Finding the pressure that gives BaTiO3 (Amm2) a target density

This search asks at which pressure the density of BaTiO3 (Amm2) reaches 6.312 g/cm³, within 0.020 g/cm³. SevenNet-l3i5+D3(BJ) calculations in SevenNet 0.13.0 answer it. For this question, the data set offers runs at 0, 3, 6 and 9 GPa and nowhere else.

At 0 GPa, the first calculation yields 5.897 g/cm³.

The value so far is too low. Since pressure raises the density, the search moves to 6 GPa, which gives 6.184 g/cm³.

From a linear estimate through the last two points, the target lies near 8.7 GPa. We take 9 GPa, the nearest setting, and get 6.299 g/cm³.

The target, 6.312 g/cm³, is reached within the tolerance, and the search stops.